## Finding the isotropic strain at which SrTiO3 (cubic perovskite) reaches a set minimum direct gap

The task is to find the isotropic strain at which SrTiO3 (cubic perovskite) has a minimum direct gap of 2.09 eV, within 0.01 eV. The runs use PBE in the unnamed plane-wave code. The setting must be one of 0, +0.6, +1.2, +1.8, +2.4 and +3 %, as no other runs are possible.

To begin, +1.2 % is tried, giving 2.15 eV. Since the value is too high and a single run gives no direction, a second run follows at +1.8 %, with 2.12 eV. The straight line through the last two points meets the target near +2.40 %. Next, then, is +2.4 %, with 2.09 eV. That result is close enough to the target of 2.09 eV, and the search stops after three runs.